# Finding the pressure that gives KNaZn2F6 (Fm-3m) a wanted band gap

We want the band gap of KNaZn2F6 (Fm-3m) to be 3.545 eV, within 0.008 eV, and vary the pressure to get there. The calculations use PBE in GPAW. The calculations are limited to 0, 3, 6, 9 and 12 GPa, and no other settings are possible.

Starting at 3 GPa, the value comes out as 3.504 eV.

Too low. One run alone does not tell which way to move, so a second run follows at 6 GPa, giving 3.547 eV.

That is close enough to the target 3.545 eV, and the search ends after two runs.